Selecting from crystals of space group R3m by band gap

This search covers 12 crystals of space group R3m. It seeks a band gap of 3.42 eV (tolerance 0.10 eV) and calculates it with rSCAN in VASP 6.6.1 for one candidate at a time.

Each candidate's mean atomic mass is known beforehand, as listed below.

```
candidate   mean atomic mass (u)
Al3GaAs2P2                  45.3
ZrSiC2                      35.8
Tl3AsSe3                   132.1
Ga2SbAs                     84.0
Tl3AsS3                    112.0
Al2O3                       20.4
Al3InP4                     40.0
GaHgSbTe                   129.9
AlGaO3                      28.9
Ga3In2Sb4P                  95.7
Ge5Sn4Pb                   104.5
Tl3AsO3                    105.2
```

Earlier results show a pattern for crystals of space group R3m. Those with a higher mean atomic mass mostly have a smaller band gap, which guides the next pick.

Calculated first, Ga3In2Sb4P has a band gap of 0.00 eV.

The result falls short, so the search moves to a lower mean atomic mass: Al2O3 (20.4 u) yields 5.10 eV.

Joining the last two results by a straight line points to a mean atomic mass of about 45.2 u. Among the rest, Al3GaAs2P2, at 45.3 u, is closest. Its result is 1.59 eV.

A linear estimate gives a mean atomic mass of about 32.3 u. The closest remaining candidate is AlGaO3, at 28.9 u, with 3.40 eV.

That matches the target of 3.42 eV, so this is the crystal sought. The search ends after four runs.